Workflow record: lattice parameter a of KLaCl4 (R-3m) controlled by share of Cl replaced by Br

The aim was to find the share of Cl replaced by Br at which the lattice parameter a of KLaCl4 (R-3m) reached 5.3703 Å, within 0.0200 Å. Calculations with PBE in GPAW were used to answer this. Only the settings 0, 25, 50, 75 and 100 % were available for the runs.

The search began at 25 %, which gave 5.2053 Å. As the value fell short of the target and one run could not show the direction, a second run was made at 50 %. It returned 5.2136 Å. The last step had gone the right way but not far enough, so the next run was made at 100 %, further on. It gave 5.3612 Å. With the result within the tolerance around the target of 5.3703 Å, the search was complete after three runs.